Which of 15 crystals that contain oxygen has a volume per atom of 16.573 Å³, within 0.100 Å³? Candidates were calculated one at a time using PBEsol in VASP.

The mean atomic mass of each candidate was already known and is listed below.

```
candidate  structure  mean atomic mass (u)
ScGaCuO4         R3m                 34.60
Hf2SnO6        P-3m1                 63.52
Ba2NbAsO6     P4/mmm                 53.85
Al2SnPbO6        R32                 47.59
Zn3Cd2O5          Cm                 50.10
ZrNbSn2O6     P4/mmm                 51.75
Na2SO4          Cmcm                 20.29
BaSrRu2O6      Fm-3m                 52.31
CuAg7O4         R-3m                 73.55
SiGeO4        Pmn2_1                 27.45
NbMnO4          Cmmm                 35.31
LuAlO3          P3m1                 49.99
NbV2WO8         Cmm2                 42.22
TaNbAg2O6        R32                 58.56
HfRuSn2O6     P4/mmm                 61.30
```

Among crystals that contain oxygen, earlier data showed mean atomic mass and volume per atom mostly rising together: a higher mean atomic mass usually meant a larger volume per atom. Candidates were picked accordingly. The search started with TaNbAg2O6, which gave 11.939 Å³. Too low. The next candidate, Hf2SnO6, had a higher mean atomic mass (63.52 u) and gave 10.704 Å³. The result for Hf2SnO6 moved away from the target, contrary to the rule of thumb, so the mean atomic mass was not all that counted. The search continued. To bring the value up, a higher mean atomic mass was needed. CuAg7O4, at 73.55 u, was calculated and returned 16.585 Å³. The search ended with CuAg7O4, whose result of 16.585 Å³ met the target. It required three runs in all.